Tuning the lattice parameter c of Hf (hcp) by share of Hf replaced by Zr

At what share of Hf replaced by Zr does the lattice parameter c of Hf (hcp) come to 5.02 Å, within 0.01 Å? Calculations with PET-OMAD-S in UPET 0.3.1 will settle this. The calculations are limited to a fixed set of settings, namely 0, 25, 50, 75 and 100 %, and no values in between are available.

The first calculation is done at 50 %. It gives 5.05 Å. We are too high, but one run does not show which direction lowers the value. A second run at 0 % gives 4.99 Å.

If we draw a straight line through the last two points, it meets the target near 25 %. We take 25 %, the closest setting we have, and obtain 5.02 Å. That lies within the tolerance of the target, so the search ends here.